Target: a mean nearest-neighbour distance of 2.0675 Å (tolerance 0.0020 Å) for HfO2 (P4_2/nmc), adjusted through the biaxial strain in the (001) plane. Method: CHGNet 0.3.0, the chgnet package. Calculations are available only at -2, -1, 0, +1 and +2 %.

The initial calculation at +2 % yields 2.0766 Å.

It is known that stretching a crystal usually moves its atoms apart. As the value so far is too high, the next run used 0 % and yielded 2.0591 Å.

From a straight line through the previous two runs, the target is expected at about +1.0 %. The next run was therefore made at +1 % and gives 2.0682 Å.

The result agrees with the target of 2.0675 Å within the tolerance, so no further runs were made.